# Which of the crystals of space group Cm has the wanted transverse speed of sound

The search covers 14 crystals of space group Cm, looking for a transverse speed of sound of 4.701 km/s give or take 0.090 km/s. Each candidate is calculated in turn, with PET-OMAD-S in UPET 0.3.1.

The table lists the mean atomic mass of each candidate, which is already known.

| candidate | mean atomic mass (u) |
|---|---|
| Nb4As3P | 78 |
| Si8Sn3C | 49 |
| AlB2SbAsP | 46 |
| Y2Sc4InN7 | 41 |
| Si4GeSnPbC5 | 48 |
| Cd4SeS3 | 78 |
| Al2GaInSb2P2 | 68 |
| PtW2Si3 | 108 |
| Cd2Cu4Sn2Te7S | 103 |
| ZnCd4S5 | 68 |
| Al4Sb2AsP | 57 |
| YSc3GaInN6 | 41 |
| Mg3ZnSe4 | 57 |
| Ta4Nb2AsPC4 | 89 |

For crystals of space group Cm, earlier results link a higher mean atomic mass with a lower transverse speed of sound in most cases. That trend steers the choice of candidate. Si4GeSnPbC5 is calculated first and gives 3.701 km/s. Too low. The next candidate should have a lower mean atomic mass, so Y2Sc4InN7 (41 u) is tried. It gives 4.710 km/s. That result meets the target of 4.701 km/s, and the search stops after two runs.